**A search through crystals of three elements for a wanted Young's modulus**

Which of 11 crystals of three elements has a Young's modulus of 192.22 GPa, within 7.00 GPa? To answer this, the Young's modulus was calculated one candidate at a time using SevenNet-0 in SevenNet. For each of the candidates, the mean nearest-neighbour distance had already been calculated previously, and the values are listed below.

| candidate | structure | mean nearest-neighbour distance (Å) |
|---|---|---|
| NiRu3Si4 | Pm | 2.42 |
| Zn3BeS4 | P3m1 | 2.27 |
| Gd3GaO6 | Cm | 2.09 |
| In8Ni3Ag | P422 | 2.73 |
| Al3InO6 | C2/m | 1.84 |
| Ga3InSb4 | Amm2 | 2.72 |
| Ta3VC4 | Pm-3m | 2.21 |
| TaCd2N3 | C2/m | 2.18 |
| Na3ICl2 | C2/c | 2.88 |
| TiInO3 | R3c | 2.01 |
| RbNiF3 | cubic perovskite | 2.24 |

Among crystals of three elements, previous results suggest that when the mean nearest-neighbour distance is larger, the Young's modulus is mostly lower, so this relation was used to select candidates. I started with Ga3InSb4, and its Young's modulus comes out as 38.09 GPa. Because the last result is too low, TaCd2N3 was taken next, as its mean nearest-neighbour distance of 2.18 Å is smaller, and the calculation gives 67.29 GPa. The value is below the target, so the search moves to a candidate with a smaller mean nearest-neighbour distance. This is Al3InO6, whose mean nearest-neighbour distance is 1.84 Å, and it gives 188.69 GPa. This value is sufficiently close to the target, so this crystal is the one the search was aiming for.